The biaxial strain in the (110) plane at which the volume per atom of Fe7Co4Ni3 (P4/mmm) comes to 11.168 Å³, within 0.030 Å³, is sought. Calculations were performed with PBEsol in the unnamed code. No settings other than -2.4, -1.2, 0, +1.2 and +2.4 % were considered in the calculations.

At 0 %, the first run yields 11.004 Å³. The next run used +2.4 %, which gave 11.319 Å³. This setting was chosen on the side indicated by physics, since stretching a crystal usually gives it more volume and the preceding value was too low. The last two runs, joined by a straight line, place the target at about +1.2 %. At +1.2 %, the nearest setting available, 11.157 Å³ is obtained. The deviation from the target is within the tolerance. The search was therefore closed.